Selecting among crystals of four elements by band gap

Which of 12 crystals of four elements reaches a band gap of 0.7 eV, to within 0.1 eV? Candidates are calculated in turn with rSCAN in Quantum ESPRESSO 7.5. The crystal structures had been relaxed beforehand with r2SCAN.

Each candidate comes with a known mean atomic mass, listed here.

| candidate | structure | mean atomic mass (u) |
|---|---|---|
| CsRbCd2Br6 | Fm-3m | 92.3 |
| TiNbCN | P4/mmm | 41.7 |
| Cs3P2Br4Cl5 | P1 | 68.4 |
| Ta2NbRu4W | P4mm | 130.4 |
| BaCaTi2O6 | Amm2 | 36.9 |
| SrSc2TiO6 | R32 | 32.1 |
| Cs2AgAuBr6 | I4/mmm | 105.0 |
| Cs3P2Br7Cl2 | Cm | 77.9 |
| HfNbCN | P4/mmm | 74.4 |
| Sr2ZnWO6 | Fm-3m | 52.0 |
| ScAg3Cl4F2 | I4/mmm | 54.8 |
| BaSc2TiO6 | R32 | 37.1 |

The choice is guided by earlier results for crystals of four elements: in these, a higher mean atomic mass mostly comes with a smaller band gap. The first candidate is BaSc2TiO6, with a band gap of 2.4 eV. This is too high, so a crystal with a higher mean atomic mass is next: Cs3P2Br7Cl2, with 77.9 u. It gives 2.0 eV. With the result above the target, the search moves to a higher mean atomic mass and takes Cs2AgAuBr6 (105.0 u), which gives 0.7 eV. This is the crystal sought, and the search ends.